At which strain along [100] under uniaxial stress does MgZn5O6 (P-4m2) have a volume per atom of 12.354 Å³? Tolerance 0.006 Å³. Runs use PBE in Quantum ESPRESSO. We can compute at -1.5, -0.75, 0, +0.75 and +1.5 % and at no other settings.

At 0 % the value is 12.326 Å³. +0.75 % is next, because stretching a crystal usually gives it more volume and the value so far is too low. It gives 12.354 Å³. The result is within the tolerance. The search is finished after two runs.